**RbTaO3 (C2/m): share of Rb replaced by K required for a target density**

For RbTaO3 (C2/m), the aim is a density of 5.61 g/cm³, within 0.03 g/cm³, by adjusting the share of Rb replaced by K. Each run is calculated with SevenNet-l3i5 in SevenNet 0.13.0. Runs could be performed at 0, 25, 50, 75 and 100 % and at no other settings.

The search starts at 50 %, which gives 5.77 g/cm³. The value exceeds the target, and the way to go is not yet known. A run at 100 % gives 5.45 g/cm³. A straight line through the last two runs reaches the target at about 75 %. The nearest available setting, 75 %, gives 5.61 g/cm³. The search thus ends after three runs, the target of 5.61 g/cm³ being met within the tolerance.